Using PET-OMat-S in UPET, we looked for the biaxial strain in the (010) plane at which the mean nearest-neighbour distance of Al5InAs4P2 (Pmm2) comes to 2.442 Å, allowing a deviation of 0.003 Å. Calculations are available only at -2.4, -1.2, 0, +1.2 and +2.4 %, so the answer is limited to these settings.

Starting at 0 %, we obtain 2.458 Å. It is known that stretching a crystal usually moves its atoms apart. As the value so far is too high, the search turned to −1.2 %, where the result was 2.441 Å. The target, 2.442 Å, is thus reached within the tolerance after two runs, and the search ends. By interpolation between the runs, 2.442 Å itself corresponds to about −1.13 %.